Locating the biaxial strain in the (001) plane at which NaBr (rock salt) reaches a target volume per atom

At which biaxial strain in the (001) plane does the volume per atom of NaBr (rock salt) reach 24.7 Å³, within 0.1 Å³? This is answered with PBEsol calculations in Quantum ESPRESSO 7.5. The available settings are limited to -3.6, -2.4, -1.2 and 0 %.

The search begins at 0 %, with a result of 26.1 Å³.
The value is too high. Since stretching a crystal usually gives it more volume, the next setting is -2.4 %, which gives 25.1 Å³.
From a straight line through the two latest results, the target is expected near -3.4 %. At -3.6 %, the nearest setting available, the result is 24.7 Å³.
The target was 24.7 Å³. This result is within tolerance, and the search stops here.